Finding the pressure that gives SnPb2Se3 (Pmmm) a chosen lattice parameter b

The goal here is to find the pressure at which SnPb2Se3 (Pmmm) has a lattice parameter b of 7.29 Å, within 0.01 Å. We answer this with MACE-MPA-0, using MACE. You may choose only among 0, 1.5, 3 and 4.5 GPa, since no other settings can be run.

We start at 0 GPa. This gives 7.48 Å. To correct a value that is too high, we use the fact that pressure usually shortens the lattice parameters. This leads to 1.5 GPa, and the run gives 7.41 Å. Following a straight line through the last two points, the target should lie near 4.1 GPa. So the next run is at 4.5 GPa, the closest setting, and gives 7.28 Å. With this result close enough to 7.29 Å, the search ends after three runs.